# The bulk modulus of crystals of space group I-4m2 and the search for a prescribed value

Among 12 crystals of space group I-4m2, a crystal is sought whose bulk modulus is 158 GPa, to within 5 GPa. For this purpose the bulk modulus is calculated candidate by candidate with PET-OMAD-S using UPET.

Earlier calculations provide the mean nearest-neighbour distance for every candidate. These values are collected in the following table.

```
candidate   mean nearest-neighbour distance (Å)
LiIn2BiS2                                  2.53
YSc2InN4                                   2.23
ZrTa3Si4C8                                 1.96
GaB2SbAs2                                  2.21
Al3AsP2                                    2.39
ZrNiRuSi2                                  2.43
MgHg2SeS2                                  2.52
Ga3BiN2                                    2.15
Al2InAs3                                   2.49
SrZnCuGe2                                  2.66
Al2GaAs2N                                  2.21
GaIn4P5                                    2.50
```

The choice is guided by a trend seen in earlier results for crystals of space group I-4m2: among them, a larger mean nearest-neighbour distance mostly goes with a lower bulk modulus.

For the first candidate, Al3AsP2, the calculation gives 78 GPa. Since the value falls short of the target, a candidate with a smaller mean nearest-neighbour distance is chosen, namely ZrTa3Si4C8 (1.96 Å). The calculation yields 193 GPa. A straight line through the last two points meets the target at a mean nearest-neighbour distance of about 2.09 Å. The candidate nearest to this among those left is Ga3BiN2 (2.15 Å), which gives 87 GPa. For a target of 158 GPa, the results and the rule of the search point to a mean nearest-neighbour distance between 1.96 Å and 2.15 Å. None of the candidates not yet computed has a mean nearest-neighbour distance in this range, and the search was therefore concluded after three runs. The closest result was that of ZrTa3Si4C8, at 193 GPa.